Among 8 crystals of space group C2/m, a crystal with a maximum zone-centre phonon frequency without LO shift of 688 cm⁻¹ within 20 cm⁻¹ is sought. The maximum zone-centre phonon frequency without LO shift is calculated for one candidate at a time, with PET-MAD-S 1.6 in UPET 0.3.1. The bulk modulus of each candidate is known from earlier calculations and is listed below.

| candidate | bulk modulus (GPa) |
|---|---|
| TaNbGa6 | 113 |
| Nb3Mo4 | 154 |
| Sn7Se5S2 | 51 |
| ZrTa3C2 | 207 |
| TiGa6W | 122 |
| TaMoC2 | 270 |
| Hf2Ta3C5 | 242 |
| NaAg4Cl5 | 42 |

The choice is guided by earlier results for crystals of space group C2/m, in which a higher bulk modulus mostly came with a higher maximum zone-centre phonon frequency without LO shift.

Calculation of the first candidate, NaAg4Cl5, yields 196 cm⁻¹. As the last value lies below the target, ZrTa3C2, with a higher bulk modulus of 207 GPa, follows. It yields 656 cm⁻¹. A straight line through the last two results puts the target at a bulk modulus of about 218 GPa. Of the remaining candidates, Hf2Ta3C5 comes nearest (242 GPa) and gives 613 cm⁻¹. The value obtained for Hf2Ta3C5 moved in the wrong direction, so the bulk modulus alone does not decide the outcome. Further candidates are calculated. With the result too low, TaMoC2 is calculated next, as its bulk modulus of 270 GPa is higher. The value obtained is 682 cm⁻¹. The target of 688 cm⁻¹ is met, so this is the crystal that was looked for.